The task was to find, among 16 crystals of space group I-4, one whose band gap was 2.849 eV within 0.300 eV. Candidates were calculated one at a time with PBEsol in ABINIT.

Earlier calculations had given the volume per atom for every candidate, as listed below.

| candidate | volume per atom (Å³) |
|---|---|
| ZnCu2GeTe4 | 26.6 |
| Zn5Te4Se | 26.8 |
| TiSnSe4 | 28.1 |
| AlAg2BS4 | 18.2 |
| Li2HgI4 | 35.3 |
| Al2CdSe4 | 25.3 |
| HfGe2SnO8 | 10.3 |
| Na2HgI4 | 41.8 |
| CaMo2PbO8 | 13.8 |
| SiGeO4 | 15.4 |
| SiPbS4 | 25.6 |
| Li2LuYF8 | 11.6 |
| VAlS4 | 22.3 |
| LiSiBO4 | 9.4 |
| ZrHfTi2O8 | 10.5 |
| ZnAg2GeTe4 | 29.7 |

In earlier results for crystals of space group I-4, the band gap was mostly smaller when the volume per atom was larger. The candidates were chosen with this in mind.

1. First, ZnAg2GeTe4 was calculated and gave 0.000 eV.
2. Too low: the next choice was AlAg2BS4, whose volume per atom was smaller at 18.2 Å³. The result was 1.996 eV.
3. From a straight line through the two latest results, the target lay near a volume per atom of 13.3 Å³. We took CaMo2PbO8, at 13.8 Å³, and obtained 2.678 eV.

With this result the crystal was identified, and the search was complete.